Searching crystals that contain lithium for a target minimum direct gap

Which of these 10 crystals that contain lithium has a minimum direct gap of 2.86 eV, within 0.20 eV? We calculate the minimum direct gap one candidate at a time with mBJ in VASP. All geometries come from an earlier relaxation with r2SCAN. The mean atomic mass is already known for every candidate and is listed below.

```
candidate	mean atomic mass (u)
LiAg7O4 (R-3m)	69
Li4GeCO6 (C2)	17
LiGaTe2 (I-42d)	83
LiSiBO4 (I-4)	16
Li2SiO3 (Cmc2_1)	15
LiTa2AgO6 (R3)	57
LiTaN2 (R-3m)	54
Li2GeO3 (Cmc2_1)	22
LiInTe2 (I-42d)	94
LiPbBO4 (I-4)	41
```

Previous calculations on crystals that contain lithium show a pattern: where the mean atomic mass is higher, the minimum direct gap is mostly smaller. This steers our choice.

Starting with Li4GeCO6, we get a minimum direct gap of 6.86 eV. To bring the value down to the target, we chose a crystal with a higher mean atomic mass, namely LiTa2AgO6 at 57 u. The result is 2.85 eV. With that, we have found the crystal we wanted, and no further candidates need checking.